One candidate at a time, PBEsol calculations in Quantum ESPRESSO give the band gap of 11 crystals that contain gallium until one reaches 0.45 eV, within 0.10 eV. Each candidate comes with a known mean atomic mass, as follows:

| candidate | mean atomic mass (u) |
|---|---|
| GaAl3As4 (Cm) | 56 |
| Ga2In2SbAsP2 (Pm) | 78 |
| MgGa4CdO8 (F-43m) | 39 |
| Ga2BP3 (I-4m2) | 41 |
| Sc3AlGa2N6 (Cm) | 32 |
| Y2AlGaAs4 (Cm) | 72 |
| ScAl2GaN4 (Cm) | 28 |
| AlGaO3 (R-3c) | 29 |
| MgSc2Ga2CdO8 (Pm) | 35 |
| Ga2BAs3 (Cmc2_1) | 63 |
| Al4GaIn5As6P4 (Pm) | 66 |

Earlier results for crystals that contain gallium show that a higher mean atomic mass mostly goes with a smaller band gap. This guides the choice.

First up: Ga2BAs3. Result: 0.68 eV. The last result is above the target, so the search moves to a higher mean atomic mass. Al4GaIn5As6P4, with 66 u, gives 0.56 eV. Above target, so Y2AlGaAs4 is chosen for its higher mean atomic mass of 72 u. It yields 0.40 eV. Done in three runs: this crystal is the one that was looked for.